At which pressure does the density of AlFePtRh (Pmmm) reach 11.23 g/cm³? A deviation of 0.01 g/cm³ is allowed. The runs use optB88-vdW in SIESTA. The settings at which a calculation may be performed are restricted to 0, 1.5, 3 and 4.5 GPa.

Start at 0 GPa. The result is 11.13 g/cm³. So far the result was too low. It is known that pressure raises the density. That pointed to 3 GPa as the next setting. The run gave 11.32 g/cm³.

Draw a straight line through the last two results. It meets the target near 1.6 GPa. The closest setting is 1.5 GPa, which gives 11.23 g/cm³. This result is within the tolerance. In total the search used three runs.